My aim was a crystal with a formation energy of -0.425 eV/atom, within 0.100 eV/atom, chosen from 11 crystals that contain germanium. I calculated each candidate's formation energy in turn with SevenNet-l3i5 in SevenNet 0.13.0.

The table below lists the volume per atom for every candidate, taken from earlier calculations.

```
candidate          volume per atom (Å³)
Si2GeCO8 (P3)                      14.1
Hf2SiGeO8 (Cmmm)                   10.8
SiGe3 (C2/m)                       22.9
SiGe3 (P-4m2)                      22.8
GeSn2C (P3m1)                      22.6
Ta4Si7Ge (Imm2)                    14.7
LiNbGeO5 (Pnma)                    12.8
GeSnPbC (P3m1)                     22.8
MgZn2Si2GeP6 (Cm)                  20.8
Ti3Co3SiGe2 (P-6)                  13.5
GeSn (wurtzite)                    29.1
```

In earlier results for crystals that contain germanium, a larger volume per atom is mostly paired with a higher formation energy. I used that pattern to decide which candidate to try.

1. I began with LiNbGeO5 and got -2.181 eV/atom.
2. That is too low, so next comes a crystal with a larger volume per atom: MgZn2Si2GeP6, with 20.8 Å³. It gives -0.215 eV/atom.
3. The result is above the target, so I picked Ta4Si7Ge, whose volume per atom is smaller at 14.7 Å³. It gives -0.355 eV/atom.

That meets the target of -0.425 eV/atom, so this crystal is the one.